This entry seeks the biaxial strain in the (010) plane at which GaIn3As2P2 (Cm) has a strain normal to the plane of -0.76 %. A deviation of 0.10 % is accepted. The runs use WC in SIESTA. Runs are available only at the following settings: -1.6, -0.8, +0.8 and +1.6 %.

Run one is at +1.6 %. It gives -1.04 %. It is known that a crystal that is stretched in a plane usually gets thinner across it. The value reached so far is too low. The next run therefore uses +0.8 %. Its result is -0.53 %. Between +0.8 % and +1.6 % there is no further setting. Their results enclose the target of -0.76 %. Each misses the tolerance. The best available result is -0.53 %, from +0.8 %. Interpolating linearly gives about +1.16 % for the target.